To find the thickness of a film with (110) faces at which Al2RhIr (P4/mmm) has a surface energy of 2.13 J/m² (within 0.01 J/m²), I ran r2SCAN calculations in VASP 6.6.1. The set of possible settings is fixed: 4.2, 6.3, 8.4 and 10.5 Å.

The first run is at 10.5 Å and gives 2.05 J/m². The first result, taken at the outermost setting, was under the target. The search can only move one way from there, so 8.4 Å followed, giving 2.10 J/m². Still short of the target, though moving the right way. A run further on at 6.3 Å gives 2.13 J/m². That result is within the tolerance of the target, which ends the search.